### Setting the band gap of BiI (C2/m) by adjusting the biaxial strain in the (100) plane

The target is a band gap of 0.34 eV for BiI (C2/m), with a tolerance of 0.01 eV, and the setting to be varied is the biaxial strain in the (100) plane. The calculations are done with PBE+D3(BJ) in GPAW 26.7.0. The calculations are possible at the settings 0, +0.8, +1.6 and +2.4 % and at no others.

The initial run is made at 0 % and gives 0.59 eV. The search began at one of the two extreme settings, and the value obtained there was too high. This leaves only the settings on a single side as options, and +0.8 % was run next. It gave 0.50 eV. A straight line through the last two results reaches the target at about +2.22 %. The nearest available setting is +2.4 %, which gives 0.34 eV. This run, at +2.4 %, reaches the target with 0.34 eV, and the search concludes after three runs.